## A screen of crystals of space group Pmm2 that contain phosphorus for a given band gap

Target: a band gap of 2.86 eV ± 0.06 eV, sought among 8 crystals of space group Pmm2 that contain phosphorus. Each candidate is a separate PBE0 calculation in VASP 6.6.1. The crystal structures had been relaxed beforehand with PBE, not with the method used for these calculations.

Each candidate's mean atomic mass, known in advance, is as follows.

| candidate | mean atomic mass (u) |
|---|---|
| Al4SbAsP2 | 45.8 |
| Al2In2SbAsP2 | 67.8 |
| BaPbPI | 125.6 |
| SrPbPI | 113.2 |
| Al5GaP6 | 32.5 |
| GaInAsP | 72.6 |
| Al5GaAsP5 | 36.2 |
| Al4As3P | 45.5 |

Earlier results for crystals of space group Pmm2 that contain phosphorus show that those with a higher mean atomic mass mostly have a smaller band gap, and this guided the choice of candidates.

The search begins with SrPbPI, whose band gap comes out at 1.30 eV. As the result falls short of the target, the next candidate has a lower mean atomic mass. Al5GaAsP5 (36.2 u) yields 2.86 eV. The search ends with this crystal, whose result is within the tolerance.